I wanted to know at which strain along [001] under uniaxial stress the density of LuVO4 (I4_1/amd) reaches 6.27 g/cm³, within 0.01 g/cm³. I answered this with calculations using r2SCAN+D3(BJ)-ATM+SOC in the unnamed plane-wave code. Calculations are possible at -1.2, 0, +1.2 and +2.4 % only, and at no other setting.

At 0 %, the first run gives 6.34 g/cm³. The current value is too high. From physics, stretching a crystal usually lowers its density. The next setting is therefore +1.2 %, and there the value is 6.30 g/cm³. A straight line through the last two runs reaches the target at about +2.1 %. The nearest setting available is +2.4 %, which gives 6.27 g/cm³. With this result the search is finished, after three runs in total.